The maximum atomic spin moment across films with (110) faces and the choice of a candidate

In this protocol the maximum atomic spin moment of 9 films with (110) faces is calculated one crystal after the other with PBE in GPAW 26.7.0 until one of them reaches 2.877 μB within 0.070 μB.

Earlier calculations provide the mean nearest-neighbour distance for every candidate, and these values are collected in the table below.

\begin{tabular}{lrrr}
\hline
candidate & crystal structure & film & mean nearest-neighbour distance (Å) \\
\hline
FeNi(110) & P4/nmm & 5.3 Å & 2.4678 \\
MnInNi2(110) & Heusler & 8.6 Å & 2.5323 \\
CrAu4(110) & I4/m & 4.6 Å & 2.7685 \\
FeCo(110) & CsCl type & 10.0 Å & 2.4315 \\
CoCu2Ag(110) & P4/mmm & 3.8 Å & 2.4493 \\
MnNi2Sn(110) & Heusler & 6.4 Å & 2.5515 \\
Co(110) & fcc & 5.0 Å & 2.4024 \\
MnZn(110) & CsCl type & 17.0 Å & 2.5871 \\
Fe3Si(110) & Fm-3m & 4.0 Å & 2.4137 \\
\hline
\end{tabular}

Earlier results for films with (110) faces show that those with a larger mean nearest-neighbour distance mostly also have a larger maximum atomic spin moment, and this guides the choice of the next candidate.

The first candidate is CoCu2Ag(110), for which the maximum atomic spin moment comes out as 1.801 μB. To raise the value toward the target, a crystal with a larger mean nearest-neighbour distance is chosen next: MnZn(110), at 2.5871 Å, which gives 3.405 μB. The straight line through the last two results hits the target near 2.5417 Å in mean nearest-neighbour distance. Of the crystals left, MnInNi2(110) is nearest, with 2.5323 Å. It comes out at 3.721 μB. For MnInNi2(110) the result departs from the target instead of approaching it, so the mean nearest-neighbour distance cannot be all that matters. The search goes on from here. To bring the value down toward the target, a crystal with a smaller mean nearest-neighbour distance is chosen next: FeNi(110), at 2.4678 Å, which gives 2.913 μB. That agrees with the target of 2.877 μB closely enough, so this is the crystal in question, and the search stops.